A search for a set transverse speed of sound across crystals that contain yttrium

Goal: pick, from 11 crystals that contain yttrium, a crystal with a transverse speed of sound of 3.01 km/s within 0.08 km/s. The transverse speed of sound comes from SevenNet-l3i5 runs in SevenNet 0.13.0, one candidate at a time. We already know the volume per atom of each candidate from earlier calculations, listed here.

| candidate | structure | volume per atom (Å³) |
|---|---|---|
| Y2SiGeO7 | Cm | 13.98 |
| Y2Sc2GaN5 | R3m | 12.49 |
| YScGaInN4 | P2/m | 12.45 |
| Y2VGaO7 | Cm | 14.95 |
| Y3GaInN5 | R3m | 13.42 |
| Y6AlGaC2 | Fm-3m | 23.27 |
| Y2AlRe2Sb | Amm2 | 21.29 |
| YScInN3 | P3m1 | 13.14 |
| YSc2InN4 | I-4m2 | 12.81 |
| Y2ZnPt | P4/mmm | 22.40 |
| LuYAl2O6 | P2_1/c | 12.21 |

For crystals that contain yttrium, earlier results link a larger volume per atom to a lower transverse speed of sound in most cases, and the search follows this trend. Starting with YSc2InN4, we obtain 4.23 km/s. To bring the value down, we pick a crystal with a larger volume per atom, Y2AlRe2Sb at 21.29 Å³. It gives 2.09 km/s. To raise the value, we pick a crystal with a smaller volume per atom, Y2VGaO7 at 14.95 Å³. It gives 2.97 km/s. That result matches the target within the tolerance, and this crystal is the one the search looks for.